# Selection of a crystal with a given band gap from crystals of space group C2/m that contain oxygen

It is to be determined which of 15 crystals of space group C2/m that contain oxygen reaches a band gap of 2.23 eV, with a tolerance of 0.10 eV. The calculations are run one candidate at a time in VASP, with r2SCAN.

The formation energy of each candidate, known from earlier calculations, is listed in the table below.

| candidate | formation energy (eV/atom) |
|---|---|
| Hf2SiGeO8 | -3.014 |
| Nb8Ag2O21 | -2.664 |
| Sr2HfTiO6 | -3.613 |
| Ba2BiSbO6 | -2.294 |
| GaInAg2O4 | -1.333 |
| Si3GeO8 | -2.638 |
| Y4Hf2TiSnO14 | -3.617 |
| LaScAu2O4 | -2.386 |
| La2LuAlO6 | -3.703 |
| Na3TiCo2O6 | -2.051 |
| Bi4PIO4 | -0.912 |
| HfSiSn2O8 | -2.561 |
| Cd2Sn3O8 | -1.678 |
| Sc2Sn2O7 | -2.632 |
| HfMoN2O2 | -1.818 |

The candidates were chosen with the help of a trend seen in earlier results for crystals of space group C2/m that contain oxygen: where the formation energy is higher, the band gap is mostly smaller.

1. First, LaScAu2O4 is tried, giving 2.65 eV.
2. The value lies above the target, and a candidate with a higher formation energy is taken: Na3TiCo2O6 (-2.051 eV/atom), which gives 0.38 eV.
3. The linear estimate from the last two results is a formation energy of about -2.324 eV/atom. The remaining candidate nearest to that is Ba2BiSbO6, at -2.294 eV/atom, and it gave 2.24 eV.

The target of 2.23 eV is met within the tolerance, so this crystal is the one that was looked for.